# Finding the biaxial strain in the (0001) plane that gives LiBSe2 (P3m1) a specified minimum optical phonon frequency

The task is to find the biaxial strain in the (0001) plane at which the minimum optical phonon frequency of LiBSe2 (P3m1) reaches 43.93 cm⁻¹, within 2.00 cm⁻¹. This is answered by calculations with LDA in GPAW 26.7.0. Calculations can be carried out only at the following settings: -1.5, 0, +1.5 and +3 %.

A first run is made at 0 %. It gives 53.44 cm⁻¹.

This exceeds the target. To learn which way to go, a second run is made at +3 %, which gives 18.49 cm⁻¹.

A linear estimate from the last two results places the target at about +0.8 %. The closest setting available, +1.5 %, gives 44.28 cm⁻¹.

The target is thus met within the tolerance, and the search concludes after three runs.